Finding the strain along [100] under uniaxial stress for a target volume per atom in VPt (Pmma)

For VPt (Pmma), the strain along [100] under uniaxial stress is varied until the volume per atom reaches 14.35 Å³, within 0.02 Å³. Each value comes from MACE-MPA-0 in MACE. Only the settings 0, +1.2, +2.4 and +3.6 % are available for runs.

At 0 %, the calculation gives 14.32 Å³. So far the result is too low. It is known that stretching a crystal usually gives it more volume, so +2.4 % is the next setting to try. It gives 14.49 Å³. Since 0 % and +2.4 % bracket the target, we try +1.2 %, between them, and get 14.40 Å³. Neither 0 % nor +1.2 % gives a result within the tolerance, although the target 14.35 Å³ lies between them and no setting lies in between. Of the two, 0 % is closer, with 14.32 Å³. A linear estimate places the target at about +0.4 %.